This section determines the pressure that brings the volume per atom of Cs2BaZrS4 (P-3m1) to 29.403 Å³ within 0.090 Å³. The calculations use PBE in SIESTA 5.4.2. We can run the calculation only at 0, 0.5, 1 and 2 GPa.

A first calculation at 0 GPa returns 31.324 Å³.

The value so far is too high. Since pressure lowers the volume per atom, the next run moves to 1 GPa, which gives 30.297 Å³.

A linear estimate from the last two runs places the target near 1.87 GPa. We run at 2 GPa, the closest available setting, and obtain 29.450 Å³.

The result is close enough to the target of 29.403 Å³, so no further run is needed.